Let us find the pressure at which AlBN2 (P-6m2) reaches a band gap of 3.428 eV, to within 0.020 eV. We try settings one at a time, calculating each with VASP 6.6.1 at the HSE06 level. The atomic positions and cell shapes were taken from a relaxation with PBE+D3(BJ). Only the settings 0, 1.5, 3 and 4.5 GPa are open to us, so we work with these.

At 0 GPa, the first calculation gives 3.634 eV. We began at one end of the range and got a value above the target. The search can only continue in one direction now. Trying 3 GPa gives 3.289 eV. Using a linear estimate through the last two points gives about 1.8 GPa. The nearest setting is 1.5 GPa, and there the value is 3.441 eV. This is within the tolerance, so the search ends here.